# Search over biaxial strain in the (001) plane for a chosen mean nearest-neighbour distance of CsCl (CsCl type)

At which biaxial strain in the (001) plane does the mean nearest-neighbour distance of CsCl (CsCl type) reach 3.663 Å, within 0.002 Å? I answer this with revPBE calculations in SIESTA. The available settings are 0, +0.5, +1 and +1.5 %. I cannot run the calculation at any other value.

My first run is at +0.5 % and gives 3.672 Å. The value so far is too high. Since stretching a crystal usually moves its atoms apart, I moved to 0 %, which gave 3.662 Å. The value is within the tolerance, which completes the search in two runs. Between the runs, the value would pass exactly 3.663 Å near +0.050 %.